I search for the pressure at which the minimum direct gap of HfSn3O8 (P-42m) comes to 2.613 eV, accepting a deviation of 0.009 eV. Each run is an r2SCAN calculation in the unnamed plane-wave code. The settings available to me are 0, 2, 4 and 6 GPa, and nothing in between.

At 0 GPa I obtain 2.480 eV. Starting from the extreme setting gave a value that is too low, so I move inward to 4 GPa. The result is 2.608 eV. The run at 4 GPa gives 2.608 eV, which lies within the tolerance. So the answer is 4 GPa, found in two runs.